The goal is a volume per atom of 17.26 Å³ for Li7Sn2 (Cmmm), within 0.01 Å³, by adjusting the strain along [010] under uniaxial stress. The runs below were done with PET-OMAD-S in UPET 0.3.1. Of all the settings one might want, only 0, +0.5, +1 and +1.5 % can actually be computed.

The first run, at 0 %, gives 17.20 Å³. Here it helps to recall that stretching a crystal usually gives it more volume. The value is currently too low, so the next run uses +0.5 % and gives 17.26 Å³. That is within tolerance of the target, so the search stops here.